We want the pressure at which Al2SiO5 (P-1) has a band gap of 5.685 eV, to within 0.010 eV, and we find it with PBEsol calculations in VASP 6.6.1. The choice is limited to the settings that can actually be calculated, namely 0, 1.5, 3 and 4.5 GPa.

At 0 GPa, the first calculation comes out at 5.530 eV. The opening run sat at one end of the range of settings, and its value was too low. With only one direction left to explore, we move to 1.5 GPa, which produces 5.607 eV. On a straight line through the last two points, the target sits at about 3.0 GPa. The closest setting available is 3 GPa, with a result of 5.682 eV. That is within the tolerance, so the search ends here after three runs.

For reference, here are all the runs, in the order they were carried out.

```
pressure (GPa)	band gap (eV)
0	5.530
1.5	5.607
3	5.682
```